Which of 10 crystals of space group Pm has a minimum direct gap of 2.714 eV, within 0.100 eV? We calculate the minimum direct gap with PBEsol in VASP, one candidate at a time. The following table shows the formation energy for all candidates, known from earlier calculations.

| candidate | formation energy (eV/atom) |
|---|---|
| BaPbC2S2N2Cl2 | -0.702 |
| Al5Ga2InSb2As6 | -0.281 |
| Hf2SiSnO8 | -2.869 |
| CdCu4HgSi2Se8 | -0.321 |
| In4TeSeS2 | -0.422 |
| Al2GaInSe6 | -0.627 |
| AlGa2BAs4 | -0.143 |
| BaSrTi2O6 | -3.251 |
| Si3Pb3N8 | 0.034 |
| Zr2TiPb3O9 | -2.509 |

For crystals of space group Pm, a higher formation energy mostly goes with a smaller minimum direct gap, according to earlier results. This helps us decide which candidate to try.

1. Our first run is for AlGa2BAs4, which gives 0.181 eV.
2. Too low. Next is Hf2SiSnO8, whose formation energy is lower, at -2.869 eV/atom. Its result is 2.743 eV.

We are within the tolerance now, so the search stops here with this crystal after two runs.